For Nb (bcc), the task is to tune the biaxial strain in the (001) plane until the c-axis Drude plasma energy is 9.37 eV, within 0.01 eV. Each setting is calculated with optB86b-vdW in VASP. The crystal structures were relaxed beforehand with PBEsol, a different method from the one used for these values. Only the settings -1.5, -0.75, +0.75 and +1.5 % are available for runs.

The search begins at +0.75 %, with a result of 9.43 eV. The value is above the target. With only one point we cannot yet see the direction, so the next run was at +1.5 %, giving 9.44 eV. The value moved the wrong way, so the next setting is −1.5 %, on the other side, with a result of 9.34 eV. Drawing a straight line through the last two results puts the target at roughly −0.60 %. The next run was therefore at −0.75 %, the nearest available setting, and gives 9.37 eV. That meets the target of 9.37 eV within the tolerance, which ends the search after four runs.